### Uniaxial stress of Pd2Pt (I4/mmm) as a function of strain along [100] under uniaxial stress

At which strain along [100] under uniaxial stress does the uniaxial stress of Pd2Pt (I4/mmm) come to 2.984 GPa, within 0.400 GPa? The question is addressed by calculations with EAM, carried out in LAMMPS. Runs can be carried out at -2, -1, +1 and +2 %, and at no other settings.

Starting at +1 %, the calculation returns 1.748 GPa. As the result is too low and more stretching needs more tensile stress, the search moves to +2 %. That run gives 3.210 GPa. In total two runs were needed, as this result falls within the tolerance. An interpolation between the calculated points places exactly 2.984 GPa at about +1.85 %.